Among 11 crystals that contain nitrogen, we seek one whose formation energy is -1.0111 eV/atom, to within 0.0800 eV/atom. Each candidate is calculated in turn with PET-MAD-S 1.6+D3(BJ), using UPET 0.3.1. We begin from the values of mean nearest-neighbour distance found in earlier calculations, which are given for each candidate in the table.

| candidate | mean nearest-neighbour distance (Å) |
|---|---|
| Sc4AlGaN6 (Pmmm) | 2.132 |
| InB5Sb3N3 (C2) | 1.718 |
| Sc3InN4 (C2/m) | 2.239 |
| YSc2InN4 (C2/m) | 2.268 |
| Sc2AlGaIn2N6 (Pmm2) | 2.135 |
| Sc2AlIn3N6 (Cm) | 2.020 |
| Si3N4 (P31c) | 1.723 |
| GeSn5N8 (Pm) | 1.976 |
| Sc3Al4InN8 (R-3m) | 2.096 |
| Sc4GaN5 (C2/m) | 2.190 |
| B4Sb3N (Pmm2) | 1.920 |

For crystals that contain nitrogen, earlier results indicate that the formation energy is mostly lower where the mean nearest-neighbour distance is larger. The choice of candidate is guided accordingly.

1. Starting with Sc3InN4, we obtain -1.7219 eV/atom.
2. The result falls short of the target. We therefore turn to Sc3Al4InN8, whose mean nearest-neighbour distance is smaller at 2.096 Å, and obtain -1.5721 eV/atom.
3. This is too low, so a crystal with a smaller mean nearest-neighbour distance is taken next: GeSn5N8, with a mean nearest-neighbour distance of 1.976 Å. It gives 0.1179 eV/atom.
4. Joining the last two results by a straight line, we expect the target at a mean nearest-neighbour distance of roughly 2.056 Å. Among the candidates left, Sc2AlIn3N6 (2.020 Å) is nearest, and its result is -0.9512 eV/atom.

The result matches the target of -1.0111 eV/atom within the tolerance, so this is the crystal we were looking for.